Using PET-OMAD-S+D3(BJ) in UPET, calculate the formation energy of 10 crystals of space group R3m that contain sulfur one by one until one comes to -0.81 eV/atom within 0.02 eV/atom.

Previously calculated mean nearest-neighbour distance per candidate:

```
candidate      mean nearest-neighbour distance (Å)
Zn5Te2Se2S                                   2.417
NaHS                                         1.746
GaCuTeS                                      2.322
Zn5TeS4                                      2.321
Hg5Te2Se2S                                   2.638
Bi2Sb2Te2Se3S                                2.820
Cd5Te2Se2S                                   2.608
Sb2Te2S                                      2.868
Al2CS                                        2.023
Be3CdSe3S                                    2.212
```

Within crystals of space group R3m that contain sulfur, earlier results suggest that a larger mean nearest-neighbour distance mostly means a higher formation energy. Candidates picked with that in mind.

1. The first crystal calculated is Be3CdSe3S, giving -0.70 eV/atom.
2. Too high, so next a crystal with a smaller mean nearest-neighbour distance: Al2CS (mean nearest-neighbour distance 2.023 Å), which gives -0.48 eV/atom.
3. The result for Al2CS moved away from the target, against the rule of thumb, so mean nearest-neighbour distance is not all that counts. Carrying on. Result above target. Next candidate NaHS, whose mean nearest-neighbour distance of 1.746 Å is smaller. It gives -0.80 eV/atom.

This is the crystal sought (target -0.81 eV/atom). Search stopped after three runs.